### On the pressure at which PbTiO3 (cubic perovskite) attains a set change in volume per atom

Sought: the pressure at which the change in volume per atom of PbTiO3 (cubic perovskite) reaches -4.06 %, within 0.30 %. This is answered by calculations with PBE in Quantum ESPRESSO. Only the settings 4, 8, 12 and 16 GPa can be used for runs.

The first run is made at 4 GPa. Result: -2.21 %.

An extreme setting was used first and produced a result above the target. Only one side of the range is left to search. 8 GPa gave -4.15 %. The target of -4.06 % is met within the tolerance. The search is complete after two runs.